Search among crystals that contain indium for a target maximum zone-centre phonon frequency without LO shift

Runs with PBEsol in VASP 6.6.1 are used to find a crystal with a maximum zone-centre phonon frequency without LO shift of 609.7 cm⁻¹, within 30.0 cm⁻¹. There are 16 crystals that contain indium to choose from, and they are calculated one at a time.

Previous calculations provide the bulk modulus of all candidates. The table below lists them.

```
candidate      structure  bulk modulus (GPa)
InP          zinc blende               66.68
LuAlIn2O6             R3              173.79
CaIn3         Cu3Au type               43.92
In2Si2O7            C2/m              161.59
ScAl2InO6          P-3m1              201.63
LaIn2N3            P-3m1              151.88
Al2In3As4N           R3m               68.88
In5As4P              R3m               57.54
InAuPd2             P3m1              141.89
In2BrCl             R-3m               21.87
In3As2N            I-4m2               71.99
In2Cu2Au            P3m1              105.18
Sc4InN5           I4/mmm              204.89
ScInPt2          Heusler              161.73
In2Sn       antifluorite               40.34
AlIn2Sb3            Imm2               46.36
```

The choice of candidates is guided by earlier results. For crystals that contain indium, those with a higher bulk modulus mostly have a higher maximum zone-centre phonon frequency without LO shift.

Candidate 1 is AlIn2Sb3, with a maximum zone-centre phonon frequency without LO shift of 300.0 cm⁻¹. This is below the target. The next crystal is In2Cu2Au, whose bulk modulus of 105.18 GPa is higher. It gives 214.9 cm⁻¹. The value for In2Cu2Au moved away from the target. This shows that the bulk modulus is only part of the picture. The search proceeds. Since the value is too low, we choose ScAl2InO6, which has a higher bulk modulus of 201.63 GPa. The calculation yields 774.2 cm⁻¹. The straight line through the last two results points to a bulk modulus of about 173.26 GPa. The next candidate is LuAlIn2O6, at 173.79 GPa. Its value is 630.4 cm⁻¹. The result matches the target of 609.7 cm⁻¹ within the tolerance. The search ends with this crystal.